You wanted to know at which strain along [0001] under uniaxial stress Li3N (P6/mmm) has a band gap of 1.108 eV, to within 0.005 eV. I ran PBEsol+D3(BJ) in PySCF at several settings to find out. Before these calculations, I relaxed the structures with PBEsol. The setup allows runs at -1, -0.5, 0, +0.5 and +1 %, but not at any other setting.

First I tried −1 % and got 1.132 eV. After the first result came back too high at an end of the range, the search could only go one way. −0.5 % was next in line and returned 1.107 eV. Since that falls inside the tolerance, no further runs were needed. In total it took two runs. For exactly 1.108 eV, interpolating between the runs suggests roughly −0.520 %.